## Which of the crystals that contain tin reaches a given band gap

Among 13 crystals that contain tin, we look for one with a band gap of 0.89 eV within 0.10 eV, calculating the band gap with MS-PBEl in VASP 6.6.1 for one candidate at a time. For each candidate, the mean nearest-neighbour distance is already known from earlier calculations:

| candidate | structure | mean nearest-neighbour distance (Å) |
|---|---|---|
| Hf3SnO8 | Immm | 2.084 |
| ZrSnO4 | I4_1/a | 2.025 |
| SnO2 | Pa-3 | 2.100 |
| Ge3SnO8 | Immm | 1.907 |
| V6GeSn | Pm-3 | 2.436 |
| BaSc2SnO6 | P4/mmm | 2.214 |
| V6AlSn | Pm-3 | 2.447 |
| CeSnO4 | P4/mmm | 2.267 |
| Cd4Ge3SnAs8 | C2 | 2.521 |
| Si5Sn7 | Pm | 2.552 |
| Au5Sn | R32 | 2.898 |
| Si3Sn | R3m | 2.422 |
| SnO2 | fluorite | 2.210 |

Earlier results establish a rule that holds for crystals that contain tin: as the mean nearest-neighbour distance rises, the band gap mostly falls. This rule steers the search.

For the first candidate, Au5Sn, the calculation yields 0.00 eV.

This is too low, so we turn to a crystal with a smaller mean nearest-neighbour distance: Cd4Ge3SnAs8, with 2.521 Å, which gives 0.00 eV.

The result is too low. A smaller mean nearest-neighbour distance points to CeSnO4, with 2.267 Å, and the calculation gives 0.95 eV.

The result matches the target within the tolerance, which identifies this crystal as the one sought.